Screening crystals that contain lanthanum by degree of spin polarisation near the Fermi level

I am looking for a crystal among 11 crystals that contain lanthanum whose degree of spin polarisation near the Fermi level is 15.50 %, within 3.00 %. Each candidate is calculated in turn with r2SCAN in VASP 6.6.1. Before these calculations, all structures were relaxed with PBEsol.

Here is the mean atomic mass of each candidate, known beforehand.

```
candidate            mean atomic mass (u)
KLaHfRuO6 (F-43m)                    55.4
La2ScFeSe6 (Fm-3m)                   85.2
LaMnAg2 (P4/mmm)                    102.4
La3Mn3Al2C2 (P-4m2)                  66.0
LaMn2Ni3 (P6/mmm)                    70.8
La2AlRuO6 (R-3)                      50.2
LaMn2Si2 (I4/mmm)                    61.0
LaSc2TiO6 (P-3m1)                    37.3
LaMnGa2 (P4/mmm)                     83.3
LaEuMn2O6 (P4/mmm)                   49.7
La2NiSiO6 (P4/mmm)                   46.1
```

Among crystals that contain lanthanum, the mean atomic mass and the degree of spin polarisation near the Fermi level have mostly moved in opposite directions in earlier results: where the mean atomic mass is higher, the degree of spin polarisation near the Fermi level is usually lower. The search uses this as a guide.

I start with KLaHfRuO6, which gives 100.00 %. Too high, so I pick LaMnAg2, whose mean atomic mass is higher at 102.4 u. Its result is 13.50 %. The search ends with LaMnAg2, which gives 13.50 %, close enough to 15.50 %, after two runs.